Which of these 12 films that contain oxygen has an electron affinity of 2.01 eV, to within 0.20 eV? To find out, we calculate the electron affinity for one candidate at a time, using PBE in VASP. Here are the candidates together with their band gaps, taken from earlier calculations.

| candidate | crystal structure | film | band gap (eV) |
|---|---|---|---|
| In2O3(100) | C2/m | 19.3 Å | 0.85 |
| SnO2(100) | Pbcn | 4.8 Å | 1.34 |
| Cs2O(11-20) | R-3m | 6.4 Å | 0.63 |
| ZrTiN2O(010) | Cc | 8.1 Å | 1.76 |
| TiGeO4(100) | Cmmm | 13.0 Å | 1.62 |
| TiO2(001) | P2_1/c | 7.5 Å | 2.82 |
| ZrO2(010) | Pca2_1 | 5.1 Å | 3.26 |
| LaLuO3(010) | P2_1/m | 3.8 Å | 3.15 |
| La4Y2O9(001) | C2/m | 8.8 Å | 3.46 |
| Hf2S3O(001) | P2_1 | 6.6 Å | 1.60 |
| Ge3SO5(001) | – | 11 Å, S at the surface | 1.54 |
| RbLuSO(11-20) | R3m | 3.7 Å | 2.84 |

Among films that contain oxygen, a larger band gap mostly goes together with a smaller electron affinity, as earlier results show. This gives us a useful hint for choosing the next candidate.

The first candidate is La4Y2O9(001). Its electron affinity comes out as 1.46 eV. Too low, so next comes LaLuO3(010) with a smaller band gap of 3.15 eV, giving 1.57 eV. If we draw a straight line through the last two results, it reaches the target at a band gap of roughly 1.91 eV. The closest remaining candidate is ZrTiN2O(010) (1.76 eV), which gives 3.95 eV. Joining the last two results with a straight line points to a band gap near 2.89 eV. We choose RbLuSO(11-20), whose band gap of 2.84 eV is closest, and get 2.00 eV. We can stop here: this crystal meets the target of 2.01 eV.